To find, among 12 crystals that contain mercury, the one with a maximum zone-centre phonon frequency without LO shift of 225.84 cm⁻¹, within 20.00 cm⁻¹, I calculated the candidates one by one using PET-OMat-S in UPET 0.3.1.

Below is a table of the candidates with their mean atomic mass, known in advance.

| candidate | mean atomic mass (u) |
|---|---|
| Hg5SeS4 (I-4m2) | 121.0 |
| MgZn2HgS4 (P3m1) | 60.5 |
| Ni2HgSe3 (P-3m1) | 92.5 |
| MgHg2N2 (I4/mcm) | 90.7 |
| Eu4HgSnS6 (P-3m1) | 93.3 |
| CuAgHgGeTe4 (Ama2) | 119.4 |
| ZnCdHgSe3 (P3m1) | 102.5 |
| Na2HgO2 (I4/mmm) | 55.7 |
| Al4GaHgSe8 (F-43m) | 72.1 |
| Ni3HgC (Pm-3m) | 77.7 |
| Hg3Pb5Se4S4 (R3m) | 130.1 |
| Cd4HgTe4Se (R3m) | 124.0 |

The choice was guided by earlier results for crystals that contain mercury, where those with a higher mean atomic mass mostly have a lower maximum zone-centre phonon frequency without LO shift.

My first choice was MgZn2HgS4, and its maximum zone-centre phonon frequency without LO shift turned out to be 363.71 cm⁻¹. To bring the value down, the next candidate needed a higher mean atomic mass, so I took Ni3HgC (77.7 u), which gave 477.73 cm⁻¹. Contrary to the rule of thumb, Ni3HgC took the value further from the target, which shows that the mean atomic mass does not decide everything. The search went on nonetheless. To bring the value down, the next candidate needed a higher mean atomic mass, so I took CuAgHgGeTe4 (119.4 u), which gave 179.31 cm⁻¹. That is too low, so next I took a crystal with a lower mean atomic mass: ZnCdHgSe3, whose mean atomic mass is 102.5 u. It gave 202.79 cm⁻¹. A straight line through the last two results puts the target at a mean atomic mass of about 85.9 u. Of the crystals left, MgHg2N2 comes nearest, at 90.7 u, and it gave 623.86 cm⁻¹. The last two results, joined by a straight line, point to a mean atomic mass of about 101.9 u. Among the remaining crystals Eu4HgSnS6 is closest, with 93.3 u, and it gave 227.78 cm⁻¹. This is therefore the crystal the search was meant to find, reached after six runs.